This search looks for the pressure at which the mean nearest-neighbour distance of Y2TaNbO8 (P2) comes to 1.9723 Å, within 0.0010 Å. Each run uses MACE-MPA-0+D3(BJ) in MACE 0.3.16. Only the values 0, 4, 8 and 12 GPa can be sampled in the calculations.

The first run, at 4 GPa, gives 1.9799 Å.

The value is too high at this point. We moved to 12 GPa, since pressure usually brings the atoms closer together. The new value is 1.9657 Å.

A linear estimate from the last two runs puts the target near 8.3 GPa. The closest setting is 8 GPa. It gives 1.9726 Å.

With 1.9726 Å at 8 GPa, the target of 1.9723 Å is met. In total, three runs were made.